## Required biaxial strain in the plane normal to [001] for a target energy above the undeformed crystal in CsPbBr3 (cubic perovskite)

For CsPbBr3 (cubic perovskite), which biaxial strain in the plane normal to [001] gives an energy above the undeformed crystal of 5.1 meV/atom within 0.7 meV/atom? Calculations with PBEsol in the unnamed plane-wave code answer this. Results can be obtained only for -3, -2.4, -1.8 and -0.6 %.

Run 1 at -2.4 % gives 9.1 meV/atom.

It is known that the energy rises as the crystal is deformed further. The value is too high, so -1.8 % is the next setting. It gives 5.0 meV/atom.

The target was 5.1 meV/atom. This result is within the tolerance, so the search stops.